## Finding a target band gap among crystals that contain gallium

Calculations in VASP 6.6.1 with r2SCAN give the band gap of one candidate at a time. The search covers 9 crystals that contain gallium. The target is 1.427 eV, within 0.060 eV. The structures were relaxed beforehand with PBE, a different method.

Each candidate comes with a known mean atomic mass:

| candidate | structure | mean atomic mass (u) |
|---|---|---|
| Zr4GaIn | P-6m2 | 92 |
| GaGeBiSe4 | I-4m2 | 95 |
| Ga6BiPO14 | R3m | 40 |
| GaIn2As3 | P3m1 | 87 |
| AlGa2In3N6 | P31m | 50 |
| YSc2Ga2N5 | R-3m | 39 |
| ScGaBN3 | P3m1 | 28 |
| GaAuS2 | C2/m | 83 |
| GaIn3Te4 | I422 | 116 |

Earlier results for crystals that contain gallium show a trend. Those with a higher mean atomic mass mostly have a smaller band gap. This guides the choice. The search begins with Ga6BiPO14. It gives 1.181 eV. The value is below the target. Next is ScGaBN3, with a lower mean atomic mass of 28 u. It gives 2.500 eV. A straight line through the last two results puts the target at a mean atomic mass of about 38 u. Of those left, YSc2Ga2N5 comes nearest, at 39 u. It gives 1.420 eV. It meets the tolerance. This crystal is the answer, found after three runs.